The question addressed here is what strain along [001] under uniaxial stress gives PdPtGe2 (Pmc2_1) a mean nearest-neighbour distance of 2.493 Å, to within 0.001 Å. Each step is a calculation with PET-OMAD-S, carried out in UPET. The available settings are limited to 0, +1, +2 and +3 %.

Starting at 0 %, the value obtained is 2.483 Å.

The current value is too low, and stretching a crystal usually moves its atoms apart. The search therefore continued with +1 %, which produced 2.488 Å.

On a straight-line estimate the target falls at about +2.0 %, so the next run is at the nearest setting, +2 %. It gives 2.493 Å.

This meets the target within the tolerance, and the search finished after three runs.